In this section, 15 crystals that contain gallium were searched for one with a volume per atom of 24.32 Å³ to within 0.60 Å³. The runs were made one after another with r2SCAN in VASP 6.6.1.

Before the search, the mean atomic mass of every candidate was available. These values are listed in the table that follows.

| candidate | structure | mean atomic mass (u) |
|---|---|---|
| Ga2BAs2P | Imm2 | 55 |
| ScHfGa4 | Pmmm | 84 |
| GaIn3Sb4 | Pm-3m | 113 |
| AlGa3InP5 | R3m | 51 |
| Al5GaAs2P4 | Cm | 40 |
| AlGaO3 | cubic perovskite | 29 |
| ScAl2GaSb4 | P4/mmm | 82 |
| Ga2In2SbP3 | Cmm2 | 73 |
| Ga3SbAs4 | P3m1 | 79 |
| Al2GaIn5Sb2As6 | Pm | 87 |
| GaAg2Pt | F-43m | 120 |
| GaIn4P5 | Imm2 | 68 |
| AlGa5Sb4As2 | C2 | 84 |
| Sc2GaC2 | I4/mmm | 37 |
| Ga2SnTe | I-42d | 96 |

In choosing among the candidates, use was made of earlier results for crystals that contain gallium: those with a higher mean atomic mass had mostly shown a larger volume per atom.

Starting with Al5GaAs2P4, the calculation gave 21.22 Å³.

This was too low, so a crystal with a higher mean atomic mass was taken next: Ga2BAs2P, whose mean atomic mass was 55 u. It gave 18.57 Å³.

For Ga2BAs2P, the value moved away from the target rather than toward it. This showed that the mean atomic mass did not decide everything, and the search was continued. As the value was below the target, ScAl2GaSb4 was calculated next, having a higher mean atomic mass, 82 u. It gave 24.32 Å³.

The crystal examined last was accordingly the one being looked for.